**How the biaxial strain in the (001) plane can be chosen to give TiSiO4 (Pnc2) a set band gap**

The question for TiSiO4 (Pnc2) is this: at which biaxial strain in the (001) plane does its band gap come to 2.581 eV, within 0.020 eV? Calculations with PBE in Quantum ESPRESSO 7.5 will tell us. The calculations, however, can be carried out only at -3, -2, -1 and 0 %, so any answer has to come from among these settings.

Our first run is made at 0 % and returns 2.224 eV. A value that is too low at an end of the range tells us which way to go, since settings exist on one side only. The next step is −2 %, and this run gives 2.483 eV. A linear estimate from the last two runs places the target near −2.8 %. The nearest setting we can use is −3 %, and there the calculation gives 2.580 eV. Since this is within the tolerance of the target, the search ends at this point.